Goal: a maximum zone-centre phonon frequency without LO shift of 457 cm⁻¹, within 20 cm⁻¹, among 10 crystals that contain oxygen. Candidates are run singly with MACE-MPA-0 in MACE 0.3.16.

Earlier calculations provide the following mean nearest-neighbour distances for the candidates.

```
candidate           mean nearest-neighbour distance (Å)
LuNbPb2O6 (P4/mmm)                               2.1980
BaNb2PbO6 (Fm-3m)                                2.2415
NaTi2BiO6 (P4/mmm)                               2.0972
ScNbSi2O8 (I-4m2)                                1.7204
HfTiNb2O8 (Cmm2)                                 2.0348
BaSc2ZrO6 (P2_1/c)                               2.0632
Sc2BiBrO4 (P4/mmm)                               2.1935
Au2SeO2 (I4/mmm)                                 2.3460
ZnCO3 (R-3c)                                     1.4680
WSnO5 (Pmm2)                                     1.9334
```

Earlier results for crystals that contain oxygen mostly pair a larger mean nearest-neighbour distance with a lower maximum zone-centre phonon frequency without LO shift. The next candidate is chosen on that basis. First run: ScNbSi2O8, giving 977 cm⁻¹. BaNb2PbO6 follows, chosen for its larger mean nearest-neighbour distance of 2.2415 Å. Result: 588 cm⁻¹. The result is above target. Next is Au2SeO2, with a larger mean nearest-neighbour distance of 2.3460 Å, giving 456 cm⁻¹. The target is met within the tolerance, and this crystal ends the search.